To find the strain along [110] under uniaxial stress at which CrFeB2 (I4_1md) has a density of 6.52 g/cm³ (within 0.01 g/cm³), calculations were run with SevenNet-l3i5 using SevenNet. The settings covered by the runs are -1, 0, +1 and +2 %. No other settings can be checked with this data.

A first run is made at 0 %. It gives 6.49 g/cm³. Because stretching a crystal usually lowers its density, a value that is too low tells us which side to search next. The next setting is -1 %, with a result of 6.52 g/cm³. The result is within the tolerance, so the search stops here.